I am searching for the biaxial strain in the (001) plane that brings the mean nearest-neighbour distance of ZrHfO4 (I4_1/a) to 2.068 Å, within 0.001 Å. Each run is an r2SCAN calculation in VASP 6.6.1. I can only run the calculations at 0, +1, +2 and +3 %.

First setting tried: 0 %. Result: 2.052 Å.

The current value is too low, and stretching a crystal usually moves its atoms apart. That points me to +2 %, which came out at 2.068 Å.

Good enough: the result is within tolerance, and I made two runs in total.